Which biaxial strain in the (001) plane brings Ta3Pt5W2 (P4/mmm) to the wanted mean nearest-neighbour distance?

The task is to find the biaxial strain in the (001) plane that brings the mean nearest-neighbour distance of Ta3Pt5W2 (P4/mmm) to 2.7002 Å, within 0.0030 Å. Calculations with PBEsol in VASP 6.6.1 answer it. At present the workflow accepts just the settings -2.25, -1.5, -0.75 and 0 %.

The first result is 2.7605 Å, at 0 %. The current value is too high, and stretching a crystal usually moves its atoms apart. The next run therefore uses -1.5 % and returns 2.7191 Å. By a linear estimate, the target lies at about -2.18 %. The run at -2.25 %, the nearest available setting, gives 2.6984 Å. We meet the target of 2.7002 Å at -2.25 %, with 2.6984 Å. This takes three runs altogether.

All runs so far appear in the following table in the order in which they were made.

```
strain (%)  mean nearest-neighbour distance (Å)
0                                        2.7605
-1.5                                     2.7191
-2.25                                    2.6984
```